Sought is the biaxial strain in the (001) plane at which TiCrCN (Cm) has a maximum atomic spin moment of 1.76 μB, within 0.01 μB. Calculations with PBEsol in VASP are used. Results can be obtained at -1.5, -0.75, 0, +0.75 and +1.5 % and at no intermediate or additional settings.

At +1.5 %, a value of 1.80 μB is obtained.

The opening run at the outermost setting gave too high a value. The search was accordingly continued on the only side left, with +0.75 %, for which 1.76 μB was obtained.

The target of 1.76 μB is thus met within the tolerance, and the search is concluded after two runs.